The maximum atomic spin moment as a criterion for choosing among sheets that contain cobalt

There are 8 sheets that contain cobalt to choose from. We look for one with a maximum atomic spin moment of 2.56 μB, within 0.07 μB, calculating one candidate at a time with rev-vdW-DF2 in VASP 6.6.1.

The density of states near the Fermi level of each candidate has been calculated before. The table that follows reports these results.

| candidate | form | DOS within 0.2 eV of the Fermi level (states/eV per atom) |
|---|---|---|
| CoH2O2 | 4 layers | 0.9 |
| CoNiI4 | 2 layers | 0.7 |
| CoI2 | 2 layers | 0.9 |
| CoSnCl6 | 2 layers | 0.8 |
| CoSb2Te4 | single layer | 0.4 |
| CoMoSe2S2 | single layer | 0.6 |
| CoO2 | single layer | 0.8 |
| CoBi2Se4 | 2 layers | 0.4 |

Earlier results for sheets that contain cobalt show that those with a higher density of states near the Fermi level mostly have a larger maximum atomic spin moment. This trend guides the choice of the next candidate.

Starting with CoO2, we obtain 0.75 μB.

Since the value is too low, the next candidate should have a higher density of states near the Fermi level. For CoH2O2 (0.9 states/eV per atom), the result is 2.61 μB.

The result falls within the tolerance around the target. This crystal is therefore the one looked for, found after two runs.